In this example we ask which of 14 crystals of space group R3m that contain phosphorus has a maximum zone-centre phonon frequency without LO shift of 375.7 cm⁻¹, within 8.0 cm⁻¹. The maximum zone-centre phonon frequency without LO shift is calculated for one candidate at a time, using PET-MAD-S 1.6+D3(BJ) in UPET.

We start from earlier calculations, which provide the bulk modulus of each candidate. The following table summarizes them.

| candidate | bulk modulus (GPa) |
|---|---|
| In5As3P2 | 61 |
| Al4GaAsP4 | 79 |
| In2SbP | 54 |
| AlGa4P5 | 82 |
| LuAgPF | 96 |
| Ga5AsP4 | 78 |
| In7Sb4P3 | 52 |
| AgBiPCl | 51 |
| AlGaSbP | 66 |
| Al5AsP4 | 80 |
| Al7GaP8 | 82 |
| Al2GaIn2P5 | 75 |
| CdHgPCl | 35 |
| Zn2PI | 38 |

Among crystals of space group R3m that contain phosphorus, a higher bulk modulus has mostly gone together with a higher maximum zone-centre phonon frequency without LO shift in earlier results. This helps us decide which candidate to try next. A first calculation is made for Al2GaIn2P5. The result is 461.6 cm⁻¹. Because this is too high, the next run is for In2SbP, a crystal with a lower bulk modulus (54 GPa). It yields 322.8 cm⁻¹. A straight line through the last two results places the target at a bulk modulus of about 62 GPa. Of the remaining candidates, In5As3P2 comes nearest, with 61 GPa, and it gives 328.3 cm⁻¹. Since the value is too low, the next candidate should have a higher bulk modulus. We take AlGaSbP (66 GPa) and find 379.4 cm⁻¹. This crystal meets the target within the tolerance, which concludes the search.